At which thickness of a film with (110) faces does the minimum direct gap of ZnTe (zinc blende) come to 1.832 eV, within 0.020 eV? This is determined below with PBEsol in VASP 6.6.1. The settings considered here are restricted to 6.4, 10.7, 15 and 19.3 Å.

The search is begun at 19.3 Å, where 1.524 eV is found. The first calculation used the setting at one end of the range and gave a value below the target. The search was accordingly restricted to the remaining side, where 10.7 Å yielded 1.718 eV. Although the value moved toward the target, it did not reach it, and the search is continued at 6.4 Å, which gives 1.838 eV. This lies within the tolerance, and the search was concluded after three runs.

The calculations are summarised below in the order of their execution.

| thickness (Å) | minimum direct gap (eV) |
|---|---|
| 19.3 | 1.524 |
| 10.7 | 1.718 |
| 6.4 | 1.838 |